Among 15 crystals of four elements, which one has an effective electron mass of 0.47 mₑ to within 0.03 mₑ? We calculate the effective electron mass with PBE in VASP, taking one candidate at a time. The atomic positions and cell shapes had already been relaxed with PBEsol before the present calculations. For each candidate, the band gap is already known from earlier calculations, and we list it below.

```
candidate    structure  band gap (eV)
HfSnPb2O6         Pmm2           2.43
ZnCdHgTe3         Imm2           0.32
ZrSn2PbO6        Fm-3m           1.82
YSc2Al2N5         R-3m           0.42
AlInCu2O4         C2/m           1.00
Al2Ga2BiAs3       Fmm2           0.32
MgZnCdO3          P3m1           0.57
Sr2ScTaO6         C2/c           3.48
ZrHfPb2O6         Pmm2           2.23
HgPbSeS           P3m1           0.52
Ba3Hf2TiO9       P-3m1           2.63
LaY3Al4O12       Im-3m           3.03
Sc2GaBN4            Pm           1.86
Li2CdSnS4       Pmn2_1           2.06
KLiTa2O6          Pmm2           2.19
```

For crystals of four elements, earlier results indicate that the effective electron mass is mostly larger where the band gap is larger. The choice of candidates follows this trend.

For Li2CdSnS4, the first candidate, the calculation yields 0.27 mₑ. Too low. Following the rule of thumb, we move to a larger band gap and calculate LaY3Al4O12 (3.03 eV), which gives 0.48 mₑ. With this value inside the tolerance, the search is complete after two runs, and this crystal is the one sought.